At which biaxial strain in the (001) plane does the volume per atom of TiAl4Cu (Amm2) reach 15.266 Å³, within 0.010 Å³? Calculations with PBE in VASP answer this. Calculations are available only at the following settings: -0.5, 0, +0.5 and +1 %.

At -0.5 %, the starting point, the result is 15.091 Å³.

It helps here to recall that stretching a crystal usually gives it more volume. The value obtained so far is too low, so the next run uses +0.5 %, on the side this indicates, and yields 15.269 Å³. The result meets the target of 15.266 Å³ within the tolerance, which ends the search after two runs.